W2TeSe3 (single layer): biaxial strain in its plane required for a target mean nearest-neighbour distance

The biaxial strain in its plane is sought at which W2TeSe3 (single layer) has a mean nearest-neighbour distance of 2.5777 Å, within 0.0009 Å, using calculations with MACE-MPA-0 in MACE. Runs could be performed at 0, +0.8, +1.6 and +3.2 % and at no other settings.

The search starts at +3.2 %, which gives 2.5908 Å.

The result is too high, and because stretching a crystal usually moves its atoms apart, the search moves to +0.8 %, where the value is 2.5771 Å.

This lies within the tolerance, and the search ends after two runs.

Interpolation between the runs puts exactly 2.5777 Å at about +0.905 %.